Target: a minimum direct gap of 0.73 eV for Hf4SeS7 (P3m1), within 0.01 eV. Setting: biaxial strain in the (0001) plane. Method: revPBE in VASP. The crystal structures were relaxed with PBE+D3(BJ) beforehand. Calculations are available only at -2.25, -1.5, -0.75 and 0 %.

At 0 %, the result is 0.96 eV. The search began at an end of the available settings. That result exceeds the target. The next candidate is -0.75 %, on the only side left. It yields 0.95 eV. The last step went the right way but not far enough. The next run, at -1.5 %, gives 0.84 eV. Drawing a straight line through the last two results points to about -2.25 %. At the nearest setting, -2.25 %, the result is 0.73 eV. The target is reached within the tolerance. In total, four runs were made.

The runs are summarized below in the order performed.

\begin{tabular}{lr}
\hline
strain (\%) & minimum direct gap (eV) \\
\hline
0 & 0.96 \\
-0.75 & 0.95 \\
-1.5 & 0.84 \\
-2.25 & 0.73 \\
\hline
\end{tabular}